Goal: a Debye temperature of 276 K (tolerance 10 K) among 12 crystals that contain lead. Method: SevenNet-l3i5 in SevenNet, one candidate per run.

From earlier calculations I already have the volume per atom for every candidate, as shown in the following table.

```
candidate	structure	volume per atom (Å³)
Si2Ge2PbC	Imm2	20.520
GdAgPb	P6_3/mmc	25.663
Pb2TeS	P4/mmm	31.520
SiGeSnPbO8	P2	10.939
La2SnPbO6	R-3	16.604
MgCdPb2N4	I-4	16.589
Fe2Sn3Pb	Fmm2	20.136
TaPb2SbS6	C2/m	25.027
SrAl2PbO6	P4/mmm	11.226
Sr2TiPbO6	Fm-3m	13.941
PbSe	rock salt	30.083
BaPbSO5	Cm	17.824
```

Earlier results for crystals that contain lead link the two properties: a larger volume per atom mostly means a lower Debye temperature. I pick the candidate accordingly.

1. I started with Pb2TeS and obtained 170 K.
2. Since the value falls short of the target, I took GdAgPb, whose volume per atom is smaller at 25.663 Å³. The result was 168 K.
3. For GdAgPb the value moved the wrong way, so the volume per atom is only a rough guide. The search continued. To bring the value up, I picked Fe2Sn3Pb, with a smaller volume per atom (20.136 Å³), and got 175 K.
4. The result is below the target. Next came Sr2TiPbO6, with a smaller volume per atom of 13.941 Å³, which gave 441 K.
5. A straight line through the last two results puts the target at a volume per atom of about 17.784 Å³. Of the remaining candidates, BaPbSO5 comes nearest (17.824 Å³), and it gave 196 K.
6. From a straight line through the last two results, the target lies at a volume per atom of about 16.556 Å³. The run for MgCdPb2N4, the nearest remaining candidate at 16.589 Å³, gave 273 K.

This crystal is the one I was looking for.